# Choice of share of Sc replaced by La for a target Young's modulus of ScAs (rock salt)

We search for the share of Sc replaced by La that brings the Young's modulus of ScAs (rock salt) to 106.3 GPa, within 2.0 GPa, using PBEsol calculations in Quantum ESPRESSO. Results can be obtained for 0, 25, 50 and 100 %, but not for intermediate or other settings.

Starting at 25 %, the result is 122.9 GPa. Since the value is too high and one point gives no direction, 100 % is tried next, giving 105.3 GPa.

This is within tolerance of the target, 106.3 GPa, and the search ends after two runs. An interpolation between runs gives about 95.7 % for exactly 106.3 GPa.